At what strain along [1-100] under uniaxial stress does the minimum direct gap of SiC (P6_3mc) reach 4.38 eV, to within 0.01 eV? Calculations with HSE06 in VASP answer the question. Before any of these values were calculated, the structures were relaxed using PBEsol. The calculations can only be run at a fixed set of settings, however: 0, +0.8, +1.6 and +2.4 %.

The opening run is made at +1.6 % and returns 4.34 eV. The result lies below the target. To learn which way to move, we need a second point, so the next run is at 0 %. It comes out at 4.42 eV. A straight line through the last two runs reaches the target at about +0.80 %. The nearest available setting is +0.8 %, which gives 4.38 eV. The result is within the tolerance, so the search finishes after three runs.

Below, the runs are listed one by one, in the same order as they were performed.

| strain (%) | minimum direct gap (eV) |
|---|---|
| 1.6 | 4.34 |
| 0 | 4.42 |
| 0.8 | 4.38 |